The question is at which pressure the lattice parameter a of Ag2PdPbO4 (I-4m2) reaches 4.581 Å, within 0.001 Å. I answer it with MACE-MPA-0 calculations in MACE 0.3.16. Only the following settings can be run: 0, 1.5, 3 and 4.5 GPa.

A first calculation at 0 GPa yields 4.590 Å.

Status: the value is too high. From physics, pressure usually shortens the lattice parameters. I therefore ran 1.5 GPa next, which returned 4.581 Å.

That is within tolerance, so I stopped there.